**Lattice parameter a of Cu2ZnSnS4 (I-4) as a function of pressure**

Target: a lattice parameter a of 5.3705 Å for Cu2ZnSnS4 (I-4), within 0.0100 Å. Setting varied: pressure. Method: PBEsol in VASP. Only the settings 0, 4, 8 and 16 GPa can be used here, so any value in between has to be judged from these runs.

Run 1 is at 4 GPa and yields 5.2962 Å. At this point the result is too low. It is known that pressure usually shortens the lattice parameters. Following that, the next run uses 0 GPa, and the value there is 5.3760 Å. That result is close enough to the target, and the search ends. For reference, interpolating between the runs puts exactly 5.3705 Å at about 0.28 GPa.